## Crystals that contain iodine: looking for a suitable Young's modulus

Among 11 crystals that contain iodine, the aim was to find one whose Young's modulus is 95.4 GPa, give or take 2.0 GPa. Each candidate was calculated in turn with PET-OMat-S, using UPET.

From earlier calculations, the volume per atom of each candidate is as follows:

```
candidate    structure  volume per atom (Å³)
Na3CrI6          P-31c                  37.9
MgI2          P6_3/mmc                  42.1
Na5I2Cl3          C2/m                  27.9
KPtS6I           P-31c                  28.5
Ca2MgZnI2N2       Cmm2                  25.4
CaMg2CdI2N2       Cmm2                  25.4
TlI          rock salt                  45.1
CrCuAsI            R3m                  22.7
Na2CaIN         P4/mmm                  23.4
Fe2PI             R-3m                  16.3
Rb2InAuI6       P4/mmm                  42.5
```

I chose candidates with one trend in mind: in earlier results for crystals that contain iodine, those with a larger volume per atom tend to have a lower Young's modulus.

For CaMg2CdI2N2, the first candidate, the Young's modulus came out as 34.1 GPa.

Too low, so I moved to a crystal with a smaller volume per atom, namely Fe2PI (16.3 Å³), which gave 95.0 GPa.

So this is the crystal in question, and the search ended after two runs.